Here the aim is to adjust the biaxial strain in the (0001) plane until the in-plane stress of Bi2TeI (R-3m) comes within 0.1 GPa of 0.7 GPa. Each run is a calculation with PBE+D3(BJ) in VASP 6.6.1. The available settings are limited to -1.5, -0.75, +0.75 and +1.5 %, and the answer must be sought among these.

At +0.75 %, the calculated value is 0.4 GPa. The current value is too low. From physics we expect the following: more stretching needs more tensile stress. Following this, we continue with +1.5 % and obtain 0.7 GPa. The value agrees with the target of 0.7 GPa within the tolerance, which concludes the search after two runs.